KZn4AsO3 (P-6m2) and share of Zn replaced by Mg: a step-by-step search for a wanted formation energy

This search asks which share of Zn replaced by Mg gives KZn4AsO3 (P-6m2) a formation energy of -1.10 eV/atom, with a tolerance of 0.04 eV/atom. The answer comes from a series of calculations with PBE in Quantum ESPRESSO. Only 0, 25, 50, 75 and 100 % are available as settings for the runs, and any answer must be chosen from among them.

To get started, we calculate at 50 % and obtain -1.34 eV/atom. So far the result is too low. With only one point we do not know which way the setting should move, so a second run at 0 % follows, giving -0.93 eV/atom. Using a straight line through the last two points, we estimate that the target lies at about 21 %. The run at 25 %, the nearest available setting, yields -1.11 eV/atom. We have found the setting we were looking for: 25 % gives -1.11 eV/atom, which meets the target of -1.10 eV/atom after three runs.